Crystals that contain cadmium: looking for a chosen shear modulus

We look for a crystal with a shear modulus of 14.9 GPa, give or take 0.3 GPa, among 11 crystals that contain cadmium. The shear modulus is computed for one candidate after another, with PET-OMat-S in UPET 0.3.1. For each candidate, the mean nearest-neighbour distance from earlier calculations is as follows.

| candidate | structure | mean nearest-neighbour distance (Å) |
|---|---|---|
| Cd10Te3Se5S2 | Pm | 2.679 |
| Al9CdFeMo | P-6m2 | 2.609 |
| CdZnS2 | P3m1 | 2.413 |
| CaCdPCl | Pmm2 | 2.634 |
| MgZn3CdTe5 | R3m | 2.709 |
| CdCuAgSiSe4 | I-4 | 2.430 |
| ZnCd2Te2Se | Imm2 | 2.701 |
| Mg3ZnCdTe5 | Pm | 2.775 |
| MgCd3Se2S2 | Cm | 2.567 |
| AlCd2AgO4 | I-42m | 1.974 |
| Ti4AlCdC2 | P-6m2 | 2.330 |

Among crystals that contain cadmium, a larger mean nearest-neighbour distance has mostly gone with a lower shear modulus in earlier results. We use that to guide the choice.

The search begins with CdZnS2. Its shear modulus is 23.3 GPa.

The result is too high, so the next mean nearest-neighbour distance should be larger. MgCd3Se2S2 has 2.567 Å. It gives 16.4 GPa.

A linear estimate based on the last two results gives a mean nearest-neighbour distance of roughly 2.600 Å. Among those left, Al9CdFeMo is closest at 2.609 Å. Its result is 17.1 GPa.

The result for Al9CdFeMo moved away from the target, against the rule of thumb, so the mean nearest-neighbour distance is clearly not all that counts. We carry on with the search. Being too high, this points towards a larger mean nearest-neighbour distance. The candidate Cd10Te3Se5S2, with a mean nearest-neighbour distance of 2.679 Å, gives 14.8 GPa.

So this is the one, and no further candidates need checking.